Finding the shear strain between [100] and [010] at which Ba3ZrTi2O9 (Pmm2) reaches a target minimum direct gap

For Ba3ZrTi2O9 (Pmm2), where does the minimum direct gap hit 2.549 eV, to within 0.005 eV, as we vary the shear strain between [100] and [010]? We find out with PBE in VASP. We're limited here, because the only settings available for a run are 0, +1.12, +2.25 and +3.38 %.

Beginning at 0 %, the result is 2.563 eV. The first run lay at the limit of the available settings, and its value is too high. Of the settings left, +2.25 % is taken next. The result is 2.510 eV.

From the last two runs, a straight line suggests about +0.6 %. So +1.12 % is next, being the nearest we have, and it comes out at 2.546 eV. That is close enough, and with three runs made the search is finished.